## Formation energy as a selection criterion for crystals that contain yttrium

The task is to find, among 14 crystals that contain yttrium, one with a formation energy of −3.06 eV/atom ± 0.10 eV/atom. The candidates are calculated one after another with WC in Quantum ESPRESSO.

The mean atomic mass of each candidate is known beforehand. The values are:

\begin{tabular}{lr}
\hline
candidate & mean atomic mass (u) \\
\hline
YAgTeS (Pmm2) & 89.11 \\
YAsO4 (I4\_1/amd) & 37.97 \\
Y3TlC (Pm-3m) & 96.62 \\
YZn (CsCl type) & 77.14 \\
YInCO (P6\_3mc) & 57.93 \\
YScN2 (P4/mmm) & 40.47 \\
YAl3 (Fm-3m) & 42.46 \\
YVO4 (I4\_1/amd) & 33.97 \\
Y2VAsO8 (I-4m2) & 35.97 \\
YAl2Si2 (P-3m1) & 39.81 \\
YAg3 (Fm-3m) & 103.13 \\
La3YO (Pm-3m) & 104.33 \\
YScCO (P6\_3mc) & 40.47 \\
YNiC2 (Amm2) & 42.91 \\
\hline
\end{tabular}

For crystals that contain yttrium, earlier results indicate that a higher mean atomic mass mostly goes with a higher formation energy. The search uses this relation.

First, YInCO is calculated, with a formation energy of −1.18 eV/atom. The value is too high. Moving to a lower mean atomic mass, we calculate YVO4, whose mean atomic mass is 33.97 u, and obtain −3.10 eV/atom. The search ends here after two runs: this crystal meets the target.